Matching a prescribed shear modulus within a set of crystals that contain indium

To find which of 9 crystals that contain indium reaches a shear modulus of 28.21 GPa within 2.00 GPa, the candidates are calculated one by one with MACE-MPA-0 in MACE. For each candidate, the volume per atom is already known from earlier calculations and is given in the following table.

| candidate | volume per atom (Å³) |
|---|---|
| In3Ni9C (P4/mmm) | 12.544 |
| InAs (wurtzite) | 29.736 |
| AlInO3 (cubic perovskite) | 10.415 |
| Mg2AlIn3O8 (R-3m) | 12.321 |
| Nb6GaIn (Pm-3) | 18.126 |
| Mg2GaIn3O8 (R-3m) | 12.568 |
| Ga3InBiAs3 (Amm2) | 27.541 |
| ZrInN2 (P4/mmm) | 12.776 |
| Al2In6Sb5As3 (C2) | 31.938 |

Among crystals that contain indium, a larger volume per atom has mostly gone with a lower shear modulus in earlier results, and the choice of candidates follows this.

With In3Ni9C as the first candidate, the result is 67.94 GPa. The result is too high, so the next candidate should have a larger volume per atom: Ga3InBiAs3, at 27.541 Å³, which gives 20.83 GPa. The result is too low, so the next candidate should have a smaller volume per atom: Nb6GaIn, at 18.126 Å³, which gives 58.67 GPa. After three runs, the search ends without a match. Going by the results so far and the rule that guided the search, the wanted crystal should have a volume per atom between 18.126 Å³ and 27.541 Å³, yet none of the untried candidates falls in that range. The closest result was that of Ga3InBiAs3, with 20.83 GPa.